### Which value of the biaxial strain in the (001) plane gives GeSnO4 (P2_1/c) the wanted strain normal to the plane

We sought the biaxial strain in the (001) plane at which the strain normal to the plane of GeSnO4 (P2_1/c) reaches 0.56 %, within 0.07 %. The strain normal to the plane was calculated with PET-OMat-S in UPET. Only -1, -0.5, +0.5 and +1 % are available as settings for the runs.

A first calculation at +1 % yields −0.67 %.

It is known that a crystal that is stretched in a plane usually gets thinner across it. The result so far was too low, so the next setting was −0.5 %. This gave 0.35 %.

From a straight line through the last two results, the target lies at about −0.81 %. At −1 %, the closest setting, the value is 0.72 %.

The target of 0.56 % lies between the results for −1 % and −0.5 %. These settings are neighbours. Neither result is within the tolerance, so the search ends without a match. The closest result, 0.72 %, came from −1 %. Interpolating linearly between the two gives about −0.78 %.